At which biaxial strain in the (0001) plane does the minimum direct gap of K3NaTe2O6 (P-3) reach 5.051 eV, within 0.004 eV? This is answered by calculations with HSE06 in VASP. The geometries come from a prior relaxation with PBEsol, a method other than the one used for the properties. The possible settings for a run are limited to -3.6, -2.4, -1.2 and 0 %, so the answer has to be found among these values.

The first run, at 0 %, gives 5.098 eV. The value obtained at the extreme setting used first is too high. This leaves only the settings on one side to be examined, beginning with −1.2 %, for which the calculation gives 5.073 eV.

Assuming a straight-line dependence through the last two runs, the target would be met at about −2.3 %. At −2.4 %, the nearest available setting, the result is 5.050 eV. The deviation from the target is now within the tolerance. The search therefore ends after three runs.